This brief seeks the biaxial strain in the (001) plane that brings the volume per atom of K2Te (antifluorite) to 43.954 Å³ within 0.100 Å³, using PBEsol in Quantum ESPRESSO. The choice of setting is confined to -2, -1, 0, +1 and +2 %.

The first run, at +1 %, gives 44.465 Å³.

0 % is chosen next because the value is too high and stretching a crystal usually gives it more volume. It gives 43.945 Å³.

The search ends at 0 %: 43.945 Å³, within tolerance, after two runs.

Interpolation between the runs puts exactly 43.954 Å³ at about +0.02 %.